# Screening crystals of space group Pm that contain phosphorus by Young's modulus

Which of 14 crystals of space group Pm that contain phosphorus has a Young's modulus of 95.72 GPa, within 2.00 GPa? I calculate the Young's modulus with PET-OMat-S+D3(BJ) in UPET 0.3.1, one candidate at a time.

The following table lists the mean nearest-neighbour distance for every candidate, as known from earlier calculations.

| candidate | mean nearest-neighbour distance (Å) |
|---|---|
| Al3InSbAsP2 | 2.430 |
| Al4GaIn3As2P6 | 2.418 |
| Al4Ga3InAs2P6 | 2.376 |
| As3PSe6 | 2.476 |
| Ga2B2Sb2AsP | 2.219 |
| Ga4SbAsP2 | 2.407 |
| ZrHfP2Cl2 | 2.555 |
| In4SbAsP2 | 2.601 |
| GaIn5P6 | 2.484 |
| Al2AsP | 2.389 |
| AlIn3SbAsP2 | 2.531 |
| Al3Ga2InP6 | 2.370 |
| Al4SbAsP2 | 2.412 |
| Al2In2SbAsP2 | 2.476 |

Within crystals of space group Pm that contain phosphorus, the earlier data show that a larger mean nearest-neighbour distance usually means a lower Young's modulus. This guides which crystal I look at next.

First I calculate ZrHfP2Cl2, which gives 53.95 GPa. Too low, so the next candidate should have a smaller mean nearest-neighbour distance. I pick Al4Ga3InAs2P6, with 2.376 Å, which gives 109.49 GPa. A straight line through the last two results puts the target at a mean nearest-neighbour distance of about 2.420 Å. Of the crystals left, Al4GaIn3As2P6 comes nearest, with 2.418 Å, and it gives 96.32 GPa. This is the crystal I was looking for, so the search ends here.